The aim here is a band gap of 1.72 eV for WS2 (P6_3/mmc), accurate to 0.02 eV, and the setting to vary is the strain along [1-100] under uniaxial stress. All runs use GFN1-xTB in tblite. We should keep in mind that runs can only be made at the following settings: 0, +1.5, +3 and +4.5 %.

At 0 %, the starting point, the result is 1.85 eV.

With the first run at one end of the range and its value too high, there is only one direction left to search. +3 % comes next and yields 1.57 eV.

If we draw a straight line through the last two points, it meets the target near +1.4 %. We take +1.5 %, the closest setting we have, and obtain 1.73 eV.

That meets the tolerance, and we can stop after three runs.